Screening crystals of space group Amm2 that contain germanium for a target net spin moment per atom

We searched among 11 crystals of space group Amm2 that contain germanium for one with a net spin moment per atom of 1.108 μB, within 0.040 μB, calculating the net spin moment per atom with PBE in VASP for one candidate at a time. The table below lists the volume per atom of each candidate, as known from earlier calculations.

| candidate | volume per atom (Å³) |
|---|---|
| Sr5Ni17Ge8 | 16.0 |
| Ti2TaCo3Ge3 | 13.9 |
| Hf3Ni2RuGe3 | 15.8 |
| Ca3Sc2Mn17Ge8 | 15.6 |
| Fe5NiGeSn | 12.9 |
| Mn5NiGeSn | 12.9 |
| Zr3CoPd2Ge3 | 16.8 |
| Ca5Fe17Ge8 | 16.0 |
| Sc3CoRu2Ge3 | 16.1 |
| Mn3Ni3Ge2 | 12.0 |
| Co2Pt4Ge3 | 14.6 |

Earlier results for crystals of space group Amm2 that contain germanium show that those with a larger volume per atom mostly have a smaller net spin moment per atom, and this trend guided the choice among the candidates.

For the first candidate, Hf3Ni2RuGe3, we obtain a net spin moment per atom of 0.000 μB. As the value lies below the target, the search continued with Mn5NiGeSn, which has a smaller volume per atom of 12.9 Å³ and gives 1.109 μB. The crystal thus meets the target of 1.108 μB within the tolerance and is the one the search was aimed at.